This study seeks the biaxial strain in the (001) plane that brings the volume per atom of AlSb (zinc blende) to 29.29 Å³, within 0.05 Å³, by means of PBEsol calculations with the unnamed code. Calculations could be carried out only at -0.8, 0, +0.8 and +1.6 %.

At +1.6 %, the first result is 29.63 Å³. The current value is too high. As stretching a crystal usually gives it more volume, the appropriate next setting is +0.8 %, for which the calculation returned 29.41 Å³. The straight line through the preceding two runs meets the target at roughly +0.36 %. At the nearest available setting, 0 %, the result is 29.18 Å³. The target of 29.29 Å³ lies between the results for 0 % and +0.8 %, which are neighbouring settings, but neither result falls within the tolerance. The closer of the two is 0 %, at 29.18 Å³. Linear interpolation between them reaches the target at approximately +0.38 %.

All runs described above are collected in the table below, in chronological order.

```
strain (%)  volume per atom (Å³)
1.6                        29.63
0.8                        29.41
0                          29.18
```